# Searching crystals of space group P2/m for a wanted volume per atom

The question was which of 11 crystals of space group P2/m had a volume per atom of 11.236 Å³, within 0.400 Å³. We calculated the volume per atom one candidate at a time, with PET-OMAD-S in UPET 0.3.1.

The table below lists the known mean atomic mass of each candidate.

| candidate | mean atomic mass (u) |
|---|---|
| YScIn2N4 | 52.4 |
| AgW3 | 164.8 |
| Sc4Sb2AsP | 66.2 |
| YScAlGaN4 | 35.8 |
| PtSnS4 | 73.7 |
| GaCu7 | 64.3 |
| BaSrBrN | 79.7 |
| TiTaC2 | 63.2 |
| AgMo3 | 98.9 |
| ReW3 | 184.4 |
| TaW3O8 | 71.7 |

Among crystals of space group P2/m, a higher mean atomic mass had mostly gone with a larger volume per atom in earlier results. We used this to choose.

PtSnS4 was calculated first. The volume per atom was 19.774 Å³.

Too high. The next candidate needed a lower mean atomic mass. YScAlGaN4 had 35.8 u and gave 11.260 Å³.

This was the one. It met the target of 11.236 Å³, and the search ended after two runs.